The aim is to find, among 10 crystals of three elements, one with an effective hole mass of 0.204 mₑ (tolerance 0.050 mₑ). Each candidate is calculated in turn with LDA in GPAW. Relaxation of the structures was done earlier with PBEsol. Earlier calculations give the minimum direct gap of each candidate:

<table>
<tr><th>candidate</th><th>structure</th><th>minimum direct gap (eV)</th></tr>
<tr><td>SrGa2O4</td><td>Cc</td><td>2.948</td></tr>
<tr><td>TiSiO4</td><td>Pmmm</td><td>1.199</td></tr>
<tr><td>ZnGeN2</td><td>R-3m</td><td>0.953</td></tr>
<tr><td>MgHF</td><td>half-Heusler</td><td>3.941</td></tr>
<tr><td>InAg3S2</td><td>Ibam</td><td>0.554</td></tr>
<tr><td>GaBP2</td><td>R3m</td><td>1.230</td></tr>
<tr><td>Mg3CdTe4</td><td>Cm</td><td>1.650</td></tr>
<tr><td>Cd2SeS</td><td>P3m1</td><td>0.467</td></tr>
<tr><td>Ga2Si2O7</td><td>C2/m</td><td>3.602</td></tr>
<tr><td>LiInO2</td><td>I4_1/amd</td><td>2.552</td></tr>
</table>

The choice is guided by earlier results for crystals of three elements: where the minimum direct gap is larger, the effective hole mass is mostly larger.

We start with TiSiO4, which gives 2.000 mₑ. Above the target, hence InAg3S2 next, whose minimum direct gap of 0.554 eV is smaller. Result: 0.176 mₑ. This lies close enough to the target of 0.204 mₑ, which makes this crystal the answer.